Target: an ionisation energy of 6.24 eV, within 0.08 eV. The candidates are 16 sheets that contain cadmium. We run PBE+D3(BJ) calculations in GPAW, one crystal after another. For each candidate, the mean nearest-neighbour distance is known from earlier calculations. The table lists these values.

```
candidate,form,mean nearest-neighbour distance (Å)
ZnCdCl4,2 layers,2.509
CdGeI4,2 layers,3.001
MgCdBr2Cl2,single layer,2.600
Cd2I3Cl,single layer,2.876
CdGeI6,2 layers,2.807
HfCdCl6,single layer,2.492
CdF2,single layer,2.271
MgCdCl4,2 layers,2.537
CdCl2,"turned 180°, Cl over a deeper Cl",2.649
CdMoTeO6,single layer,1.867
CdPbI4,single layer,3.063
CaCdCl4,2 layers,2.671
CaCdBr4,2 layers,2.823
TiCdCl6,2 layers,2.393
CdBr2,2 layers,2.795
CdI2,2 layers,2.999
```

Earlier results for sheets that contain cadmium show a trend. Those with a larger mean nearest-neighbour distance mostly have a lower ionisation energy. We use this to guide the choice. First up is CaCdCl4, with an ionisation energy of 8.01 eV. Above target. The next choice is CdPbI4, with a larger mean nearest-neighbour distance of 3.063 Å. Its result is 6.09 eV. The last two results suggest, by a straight line, a mean nearest-neighbour distance of about 3.032 Å. Among those left, CdGeI4 is nearest with 3.001 Å. It yields 5.85 eV. CdGeI4 went the wrong way. The mean nearest-neighbour distance alone does not decide the outcome. Since the value is too low, we look for a smaller mean nearest-neighbour distance. Cd2I3Cl has 2.876 Å. It gives 6.29 eV. The result is close enough to the target. So this crystal is the one we wanted.